# Finding the pressure that gives MgZnO2 (P-4m2) a chosen mean nearest-neighbour distance

The mean nearest-neighbour distance of MgZnO2 (P-4m2) is to be brought to 1.96 Å, within 0.01 Å, by a suitable choice of pressure. The calculations use SevenNet-0+D3(BJ) in SevenNet 0.13.0. For this question the available settings are 0, 4, 8 and 12 GPa. No other values can be computed.

A first run is made at 0 GPa. It gives 1.98 Å. Here the value is too high, and pressure usually brings the atoms closer together. This points to 4 GPa as the next setting, which yields 1.96 Å. This is within the tolerance of the target, so the search ends after two runs.